### Screening crystals of three elements for a target formation energy

To find a crystal among 16 crystals of three elements with a formation energy of -1.029 eV/atom (within 0.100 eV/atom), candidates were calculated one after another at the LAK level using VASP 6.6.1. The following table collects the mean nearest-neighbour distances of the candidates, which are known from earlier calculations.

| candidate | structure | mean nearest-neighbour distance (Å) |
|---|---|---|
| HfNiSi2 | P4/mmm | 2.710 |
| CsPt2Se3 | R-3m | 2.687 |
| TiAl3N4 | P-43m | 1.921 |
| NbAlO4 | P-4m2 | 1.919 |
| Ta3AlC | Pm-3m | 2.331 |
| ScAl3N4 | P-43m | 1.941 |
| AlCuTe2 | R3m | 2.612 |
| NaAgS | I4/mmm | 2.508 |
| LiAlO2 | R-3m | 1.961 |
| InCoF4 | P-43m | 1.963 |
| GeSb2S4 | R-3m | 2.539 |
| HfTiS4 | I-4m2 | 2.452 |
| CsPt2Te3 | R-3m | 2.834 |
| Al3Ni2Rh | P-3m1 | 2.527 |
| Al2AsP | P2_1/m | 2.381 |
| Ta3MoN4 | P-6m2 | 2.229 |

Since earlier results for crystals of three elements show that a larger mean nearest-neighbour distance mostly goes with a higher formation energy, the candidates are chosen with this in mind.

The first candidate is GeSb2S4, with a calculated formation energy of -0.014 eV/atom.

With the result above the target, we turned to Ta3MoN4, whose mean nearest-neighbour distance of 2.229 Å is smaller, and found -1.013 eV/atom.

As this value agrees with -1.029 eV/atom within the tolerance, this is the crystal sought, and the search ends here.